Which biaxial strain in the (001) plane gives Ni2PdPtGe4 (Pm) a mean nearest-neighbour distance of 2.433 Å, to a tolerance of 0.001 Å? Runs with PBEsol in CP2K settle the question. The available runs are limited to the settings -2, -1, 0, +1 and +2 %.

The search begins at +2 %, which gives 2.444 Å. The value so far is too high. Since stretching a crystal usually moves its atoms apart, the next setting is 0 %, which gives 2.433 Å. The search concludes at 0 %, where the value of 2.433 Å satisfies the target of 2.433 Å, after two runs.